Using GPAW with PBEsol+D3, candidates among 14 crystals of four elements are calculated one by one until one has a minimum direct gap of 2.7 eV, within 0.1 eV. All calculations start from structures relaxed with r2SCAN.

Candidates with their known mean atomic mass:

| candidate | structure | mean atomic mass (u) |
|---|---|---|
| Sr2MgGe2O7 | P-42_1m | 38 |
| BeCd5Te4Se2 | P3m1 | 103 |
| Rb2LaAgCl6 | Fm-3m | 63 |
| KAlGeO4 | P31c | 29 |
| Ga8GeSnO16 | P-1 | 39 |
| Be2AlCuS4 | I-42m | 30 |
| GaAgSeS | I2_12_12_1 | 72 |
| MgCd5Te4Se2 | P3m1 | 105 |
| KAlSnO4 | P31c | 36 |
| ZnCdHgS3 | P3m1 | 79 |
| Sr2MgSi2O7 | P-42_1m | 31 |
| LaLuMgO4 | I4mm | 57 |
| LuMgCuAs2 | P3m1 | 83 |
| BeCd4Te3Se2 | Cm | 100 |

For crystals of four elements, earlier results link a higher mean atomic mass with a smaller minimum direct gap in most cases. Candidates are picked with this in mind. Beginning with GaAgSeS gives 0.7 eV. To bring the value up, KAlSnO4 is chosen (mean atomic mass 36 u, lower). Result: 2.7 eV. That matches. Search done after two runs.